### The volume per atom of Hg4Te3Se (P-43m) as a function of strain along [110] under uniaxial stress

The aim was to find the strain along [110] under uniaxial stress at which Hg4Te3Se (P-43m) has a volume per atom of 32.296 Å³, to within 0.020 Å³, using Stillinger-Weber calculations in LAMMPS 22 Jul 2025. Calculations are available only at -0.8, 0, +0.8 and +1.6 %, so the answer is limited to these settings.

The search began at 0 %, where the value is 32.249 Å³. The value so far is too low, and since stretching a crystal usually gives it more volume, the next run moved to +0.8 %, which gave 32.331 Å³. Since the target of 32.296 Å³ lies between the results for 0 % and +0.8 %, which are neighbours among the available settings, and neither is within the tolerance, the search finds no suitable setting. The best is +0.8 % with 32.331 Å³. A straight line through both results meets the target near +0.46 %.